### Locating the biaxial strain in its plane at which GaS (single layer) attains a target electron affinity

At which biaxial strain in its plane does the electron affinity of GaS (single layer) come to 4.58 eV, within 0.03 eV? This question is addressed by PBE calculations performed with CP2K. No settings other than 0, +1.2, +2.4 and +3.6 % were included in the calculations.

At +2.4 %, the first run returns 4.36 eV. With the result too low and only one point available, the trend cannot be inferred, so we also calculate at 0 %, obtaining 3.92 eV. From a linear estimate through the last two points, the target should lie at roughly +3.6 %. At +3.6 %, the closest available setting, we obtain 4.57 eV. The target is reproduced within the tolerance, and the search terminates at this point.